The task is to find the share of Hf replaced by Zr at which HfSnSe4 (single layer) has a lattice parameter a of 3.7815 Å, within 0.0007 Å. Calculations with PBE in Quantum ESPRESSO 7.5 provide the answer. For this task, you pick your runs from 0, 33.3, 66.7 and 100 % and from nothing else.

Run one uses 33.3 % and returns 3.7867 Å. This lies too high. To learn which way the value moves, a second run at 66.7 % follows, giving 3.7909 Å.

That step made things worse, so you turn back and try 0 %, which yields 3.7814 Å. This lies within the tolerance, so the search stops. The interpolated setting for exactly 3.7815 Å is about 0.6 %.